We are looking for a crystal among 13 point defects in crystals that contain cadmium whose change in volume per atom is −3.03 % to within 0.10 %. The change in volume per atom is calculated for one candidate after another, using PBE in the unnamed plane-wave code.

Earlier calculations already give the distance to the site's neighbours of each candidate, as listed in the following table.

| candidate | crystal structure | defect | mean distance to neighbours (Å) |
|---|---|---|---|
| MgZn2Cd2S5 | R3m | P-doped, cell of 40 atoms | 2.47 |
| ZnCd3SeS3 | Pmm2 | N-doped, cell of 32 atoms | 2.14 |
| Zn3CdS4 | P3m1 | Ga-doped, cell of 32 atoms | 2.45 |
| Mg2ZnCdTe4 | P1 | Sb-doped, cell of 32 atoms | 3.08 |
| ZnCd3Hg2Te6 | P3m1 | 25% In | 2.95 |
| Zn2Cd2SeS3 | P3m1 | Br-doped, cell of 32 atoms | 2.82 |
| Cd5Se4S | Imm2 | 12.5% Br | 2.95 |
| Zn6CdO7 | C2/m | 7.14% N | 2.20 |
| MgZnCdTe3 | P3m1 | In-doped, cell of 24 atoms | 2.99 |
| CdSnF6 | R-3 | Bi-doped, +3% biaxial strain in the (0001) plane, cell of 32 atoms | 2.16 |
| CdHg4TeSe4 | Imm2 | Tl-doped, cell of 30 atoms | 2.88 |
| GaInCdSe4 | I-4 | Sn-doped, cell of 35 atoms | 2.72 |
| Zn3CdO4 | P3m1 | F-doped, cell of 48 atoms | 2.25 |

To choose among the candidates, we relied on a trend seen in earlier results for point defects in crystals that contain cadmium: a larger distance to the site's neighbours mostly goes with a larger change in volume per atom.

1. The first candidate is In-doped MgZnCdTe3, and its change in volume per atom comes out as 3.29 %.
2. Since we are above the target, we look for a smaller distance to the site's neighbours. For N-doped ZnCd3SeS3 it is 2.14 Å, and the result is −2.97 %.

That matches the target of −3.03 %, and so this crystal is the one sought. The search took two runs in total.